### Density of CoAgMo6 (Pm-3) as a function of biaxial strain in the (001) plane

Which biaxial strain in the (001) plane brings the density of CoAgMo6 (Pm-3) to 10.528 g/cm³? We accept results within 0.020 g/cm³. Each run is done with the unnamed code at the PBEsol level. The list of possible settings is fixed: -0.8, 0, +0.8 and +1.6 %. Runs at other settings are not possible.

Run 1 is at 0 % and gives 10.403 g/cm³. The search stands at a value that is too low. It is known that stretching a crystal usually lowers its density. Following that, the next setting is -0.8 %. It gives 10.517 g/cm³. This matches 10.528 g/cm³ within the tolerance. No further runs are needed.